I wanted to find the biaxial strain in the (0001) plane at which ZnGaPS (R3m) has a density of 4.219 g/cm³ (tolerance 0.005 g/cm³), so I ran SIESTA 5.4.2 with WC at several settings. Any run I do has to be at one of -1.5, -1, -0.5 and 0 %, as no other settings are possible.

At 0 %, the first result was 4.129 g/cm³. The last result was too low, and since stretching a crystal usually lowers its density, -0.5 % was the sensible next setting. That run gave 4.159 g/cm³. A linear estimate from the two latest runs gives about -1.50 %. The nearest available setting is -1.5 %, and there the result was 4.220 g/cm³. This is close enough to 4.219 g/cm³, and the search ended with that run.